This section looks for the shear strain between [1-100] and [0001] at which the maximum zone-centre phonon frequency without LO shift of MgCdC2O6 (R-3) comes to 1404.1 cm⁻¹ (to within 0.9 cm⁻¹). The calculations use PBE in VASP. Only the settings 0, +1.8, +3.6 and +5.4 % are available for calculation.

The search starts at 0 %. The result there is 1387.0 cm⁻¹. With the first run already at an end of the range and its value too low, there was just one direction left to go. Moving that way to +1.8 % gave 1393.2 cm⁻¹. The last two points, joined by a straight line, reach the target at about +5.0 %. The closest available setting, +5.4 %, gives 1404.0 cm⁻¹. Since this is close enough to 1404.1 cm⁻¹, the search ends at this point.